I looked for a crystal among 8 crystals that contain lead whose formation energy is 0.120 eV/atom to within 0.020 eV/atom, computing one at a time with SG4 in VASP. Earlier calculations give the mean nearest-neighbour distance of each candidate:

| candidate | mean nearest-neighbour distance (Å) |
|---|---|
| BaPb2 (CdI2 type) | 3.2152 |
| CdPbAsP (I2_12_12_1) | 2.5893 |
| CdPbAsP (P-4) | 2.5932 |
| Hg3PbTe4 (P-43m) | 2.8740 |
| SnPb3Te4 (Pm-3m) | 3.1900 |
| Sn3PbTe4 (Pm-3m) | 3.1466 |
| CdPbAs2 (I-42d) | 2.6543 |
| CdPbP2 (I-42d) | 2.5643 |

Earlier results for crystals that contain lead show that a larger mean nearest-neighbour distance mostly goes with a lower formation energy, which guides the choice here.

1. Starting with CdPbAsP (I2_12_12_1): 0.151 eV/atom.
2. Since the value is too high, the next candidate is CdPbAs2, whose mean nearest-neighbour distance is larger (2.6543 Å). Result: 0.126 eV/atom.

So this one matches 0.120 eV/atom, and the search ends here.